The question here is at which biaxial strain in the (0001) plane the minimum direct gap of GaInAsP (P3m1) reaches 0.721 eV, within 0.010 eV. We answer it with HSE06 calculations in VASP 6.6.1. Structural relaxation was done in a separate step with PBEsol, ahead of these calculations. Runs can be done at -2.4, -1.2, 0, +1.2 and +2.4 %, but not at any setting in between or beyond.

The search begins at 0 %, with a result of 0.665 eV. Since the result is too low and the direction is not yet known, we make a second run at +1.2 %. The result is 0.595 eV.

From a straight line through the two latest results, the target should be reached at about -1.0 %. Running at -1.2 %, the nearest option, gives 0.718 eV. That meets the target of 0.721 eV. The search is complete after three runs.

For reference, here are all the runs in the order they were carried out.

| strain (%) | minimum direct gap (eV) |
|---|---|
| 0 | 0.665 |
| 1.2 | 0.595 |
| -1.2 | 0.718 |